Determining the strain along [001] under uniaxial stress needed for a given band gap of SiGe3O8 (C2/m)

The task is to find the strain along [001] under uniaxial stress at which SiGe3O8 (C2/m) has a band gap of 2.246 eV, allowing a deviation of 0.006 eV. To do so, we perform calculations with PBEsol in GPAW with local orbitals. The geometry of each crystal was fixed in advance by a relaxation with r2SCAN. Only the settings -2.4, -1.6, -0.8 and 0 % are available for the calculations.

Our starting point is 0 %, which gives 2.128 eV. With the first run at an end of the range and its result too low, the remaining candidates lie on one side. −1.6 % is run next and gives 2.196 eV.

The last two runs define a straight line, which crosses the target at approximately −2.78 %. At the nearest available setting, −2.4 %, we obtain 2.247 eV. With this result the target is met within the tolerance. In total the search required three runs.